**A crystal with a chosen minimum direct gap among crystals that contain germanium**

The task is to find which of 11 crystals that contain germanium has a minimum direct gap of 3.18 eV, within 0.10 eV. The minimum direct gap is calculated for one candidate at a time, with RPBE in GPAW 26.7.0. The geometries were not relaxed in these runs. They had been relaxed with PBEsol before. The mean atomic mass of every candidate is already known. It is listed below.

```json
[
  {"candidate": "SiGe5N8", "structure": "R-3m", "mean atomic mass (u)": 35.9},
  {"candidate": "SiGeSnN4", "structure": "I2_12_12_1", "mean atomic mass (u)": 39.4},
  {"candidate": "Si3Ge3N8", "structure": "R3", "mean atomic mass (u)": 29.6},
  {"candidate": "GePbSeS", "structure": "Pmn2_1", "mean atomic mass (u)": 97.7},
  {"candidate": "Ge2Bi2Te4Se", "structure": "Cm", "mean atomic mass (u)": 128.1},
  {"candidate": "SiGeN2O", "structure": "Cm", "mean atomic mass (u)": 28.9},
  {"candidate": "TiGeO4", "structure": "Cmmm", "mean atomic mass (u)": 30.7},
  {"candidate": "Si7Ge5", "structure": "Cm", "mean atomic mass (u)": 46.6},
  {"candidate": "Si3GeSn2", "structure": "Imm2", "mean atomic mass (u)": 65.7},
  {"candidate": "SiGePbN4", "structure": "I2_12_12_1", "mean atomic mass (u)": 52.0},
  {"candidate": "ZnGeP2", "structure": "I-42d", "mean atomic mass (u)": 50.0}
]
```

Earlier results for crystals that contain germanium show a trend. Those with a higher mean atomic mass mostly have a smaller minimum direct gap. This guides the choice. The rule applies only to crystals that contain germanium.

The opening candidate is ZnGeP2, with a result of 1.50 eV. The value falls short. A lower mean atomic mass should help. SiGeN2O has 28.9 u and gives 3.72 eV. A linear estimate from the last two results points to a mean atomic mass near 34.0 u. The closest candidate left is SiGe5N8, with 35.9 u. Its result is 2.32 eV. A straight line through the last two results puts the target at a mean atomic mass of about 31.6 u. Of the remaining candidates, TiGeO4 comes nearest, at 30.7 u. It gives 1.36 eV. For TiGeO4, the value went the wrong way. The rule of thumb failed here. The mean atomic mass alone does not decide. The search continues. Since the result is below the target, I picked Si3Ge3N8, whose mean atomic mass is lower, at 29.6 u. It came out at 3.23 eV. This is the crystal sought. The search is complete.